Adjusting share of Sc replaced by Y to reach a target lattice parameter b for Sc5InN6 (C2/m)

This section determines the share of Sc replaced by Y for which the lattice parameter b of Sc5InN6 (C2/m) is 3.4095 Å within 0.0100 Å. All runs use PBE in VASP 6.6.1. Runs are available at 0, 40, 60, 80 and 100 % and at no intermediate or further settings.

A first run at 100 % results in 3.4538 Å.

With the first run at the edge of the range giving too high a value, the search could only move in one direction. 60 % was therefore used next and gave 3.3654 Å.

From the last two runs, a linear estimate gives roughly 80 %. The next run is therefore at 80 %, the nearest possible setting, and gives 3.4090 Å.

This meets the target within the tolerance. The search stops here, with three runs made in total.